Goal: an effective hole mass of 1.69 mₑ, within 0.05 mₑ. Candidates: 11 crystals of four elements. Method: PBE in VASP 6.6.1, one candidate per run.

Earlier calculations give the minimum direct gap of each candidate. The table lists them.

```
candidate    structure  minimum direct gap (eV)
SrCuBiO3          Cmcm                      1.4
MgCd2HgTe4          Cm                      0.6
Li4PbSe2I2      P4/mmm                      0.9
K5SrCaP3         I-4m2                      0.5
Sr2TiPbO6         P4mm                      1.2
CsLiTa2O6          R3m                      2.9
SrSnBi2O6          R32                      0.7
Zn5Cd3Se3S5         Cm                      1.1
Sc4AlInSb6          Cm                      0.9
MgZn3CdTe5         R3m                      0.8
Al3InAs3P          R3m                      0.9
```

Earlier results for crystals of four elements help here. In these, the effective hole mass is mostly larger when the minimum direct gap is larger.

1. K5SrCaP3 is calculated first. Its effective hole mass is 0.64 mₑ.
2. The result is below the target. We pick a crystal with a larger minimum direct gap. This is SrCuBiO3, at 1.4 eV. It gives 1.35 mₑ.
3. Too low. Next is CsLiTa2O6, whose minimum direct gap is larger (2.9 eV). The result is 1.72 mₑ.

This is the crystal we were looking for.